We looked for the thickness of a hydrogen-capped film with (111) faces at which Si (diamond) has a band gap of 1.574 eV, to within 0.030 eV, using HSEsol in VASP. All calculations started from structures that had been relaxed with PBEsol. Runs were only possible at 6.3, 9.4, 12.6 and 15.7 Å.

The search began at 9.4 Å. The result was 1.707 eV. Too high. With only one point the direction was unclear, so we ran a second calculation at 15.7 Å, which gave 1.459 eV. The target was bracketed by 9.4 Å and 15.7 Å. We ran 12.6 Å next, between the two, and obtained 1.553 eV. This was within the tolerance, so the search ended after three runs.